The aim here is to find the strain along [11-20] under uniaxial stress that gives TaTe2 (R-3m) a density of 9.502 g/cm³, within 0.020 g/cm³. All runs use PBE+D3(BJ), in VASP. The calculations cover only the settings -3, -1.5, 0, +1.5 and +3 %.

The search starts at 0 %. This gives 9.336 g/cm³. The next run uses -3 % and gives 9.515 g/cm³. This choice follows from the last result, which was too low, and from the fact that stretching a crystal usually lowers its density. This lies close enough to the target of 9.502 g/cm³. The search stops after two runs.